**Searching crystals with the fcc structure for a target Fermi velocity**

We look for a crystal with a Fermi velocity of 5.42 ×10⁵ m/s, allowing 0.50 ×10⁵ m/s, among 16 crystals with the fcc structure. One candidate at a time is calculated with r2SCAN+rVV10 in VASP.

The following table collects the mean nearest-neighbour distance of the candidates from earlier calculations.

```
candidate,mean nearest-neighbour distance (Å)
Ru,2.672
Cu,2.523
Cr,2.531
Li,3.094
Re,2.750
Mo,2.818
Pb,3.508
Co,2.474
Ti,2.899
W,2.827
Au,2.906
Sb,3.360
Ag,2.887
K,4.730
Bi,3.522
Pd,2.756
```

Earlier data on crystals with the fcc structure show a tendency that helps here. Those with a larger mean nearest-neighbour distance mostly also have a higher Fermi velocity, and the next candidate is chosen accordingly.

First calculated is Bi, and the result is 13.06 ×10⁵ m/s.

Because this is too high, we try Cu, which has a smaller mean nearest-neighbour distance (2.523 Å), and obtain 11.51 ×10⁵ m/s.

The value is too high. A smaller mean nearest-neighbour distance should help, so Co (2.474 Å) is next. Its result is 5.38 ×10⁵ m/s.

Co meets the target with 5.38 ×10⁵ m/s, after three runs.